For 8 crystals that contain tellurium, the aim was to find one with a band gap of 3.25 eV, within 0.07 eV. The band gap was obtained one candidate at a time, with RS-DDH in VASP 6.6.1. The calculations were done on structures that had previously been relaxed with r2SCAN. Below, each candidate is given with its mean atomic mass, which was known in advance.

| candidate | mean atomic mass (u) |
|---|---|
| Cd3HgTe4 (P3m1) | 131 |
| Zn3TeS2 (I-4m2) | 65 |
| Cd3TeS2 (I-4m2) | 88 |
| TeO3 (R-3c) | 44 |
| CdTe (zinc blende) | 120 |
| BaSrTe2 (R-3m) | 120 |
| ZnCdHgTe3 (Imm2) | 127 |
| MgZn5Te6 (Pmm2) | 93 |

Earlier results for crystals that contain tellurium show that those with a higher mean atomic mass mostly have a smaller band gap, and this was used to guide the choice of candidates.

The search was started with CdTe, which gave 1.30 eV. Too low a result was obtained, and the next candidate, Zn3TeS2, was picked for its lower mean atomic mass of 65 u. Its result is 2.16 eV. To bring the result up, TeO3 was taken next, as its mean atomic mass of 44 u is lower. It gave 3.25 eV. With this value the target of 3.25 eV is reached within the tolerance, and this crystal was taken as the answer after three runs.